# Finding the pressure that gives CrAgSeS (R3m) the required lattice parameter c

Target: a lattice parameter c of 20.650 Å for CrAgSeS (R3m), within 0.009 Å. Setting varied: pressure. Method: PBE in VASP 6.6.1. Keep in mind that the calculations are available at 0, 1.5, 3 and 6 GPa and at no other settings.

We start at 0 GPa. This gives 20.713 Å.

The current value is too high, and pressure usually shortens the lattice parameters. This points to 1.5 GPa as the next setting. The run gives 20.655 Å. That meets the target within the tolerance, which ends the search after two runs.